Which of these 16 crystals of space group Pm that contain germanium reaches a volume per atom of 13.82 Å³ within 0.90 Å³? Running them in turn with PET-OMat-S in UPET. Known mean atomic mass for each candidate:

<table>
<tr><th>candidate</th><th>mean atomic mass (u)</th></tr>
<tr><td>Si8GeC7</td><td>23.84</td></tr>
<tr><td>Ti3TaSi3Ge</td><td>60.18</td></tr>
<tr><td>GeSn2Pb</td><td>129.31</td></tr>
<tr><td>Pd4SiGe3</td><td>83.96</td></tr>
<tr><td>Hf2GeSn3N8</td><td>64.13</td></tr>
<tr><td>Si3Ge2C</td><td>40.25</td></tr>
<tr><td>Ge4Bi3SbTe10</td><td>128.62</td></tr>
<tr><td>Co2PdPtGe4</td><td>88.74</td></tr>
<tr><td>Si6GeC5</td><td>25.10</td></tr>
<tr><td>Ti3VSi3Ge</td><td>43.93</td></tr>
<tr><td>CoRu3Si3Ge</td><td>64.88</td></tr>
<tr><td>Hf2GeN4</td><td>69.38</td></tr>
<tr><td>Mo2SiGe3</td><td>72.98</td></tr>
<tr><td>ZrTi3Si3Ge</td><td>48.96</td></tr>
<tr><td>Co6Pd2Si7Ge</td><td>52.23</td></tr>
<tr><td>CoPd4PtGe3</td><td>99.73</td></tr>
</table>

Among crystals of space group Pm that contain germanium, earlier results link a higher mean atomic mass to a larger volume per atom in most cases. The choice follows this. Co2PdPtGe4 first. Result: 15.06 Å³. Too high. Next comes Mo2SiGe3, whose mean atomic mass is lower at 72.98 u. Its result is 15.64 Å³. Result for Mo2SiGe3 went the wrong way. Mean atomic mass alone does not decide it. Continuing. Over target, so lower mean atomic mass next. Candidate CoRu3Si3Ge, mean atomic mass 64.88 u. Result: 13.56 Å³. That matches the target of 13.82 Å³. This is the crystal we looked for.